Using PBEsol in Quantum ESPRESSO, we look for the biaxial strain in the (001) plane that brings the mean nearest-neighbour distance of SrF2 (fluorite) to 2.4842 Å, within 0.0010 Å. Calculations are available at -2.4, -1.6, -0.8 and 0 % and at no other settings.

At 0 %, the first run gives a value of 2.4930 Å. We know that stretching a crystal usually moves its atoms apart. With the current value too high, this points to -1.6 % as the next setting, which gives 2.4768 Å. A linear estimate from the last two runs puts the target near -0.87 %. The nearest setting we can use is -0.8 %. It gives 2.4848 Å. Since this is close enough to 2.4842 Å, the search is complete.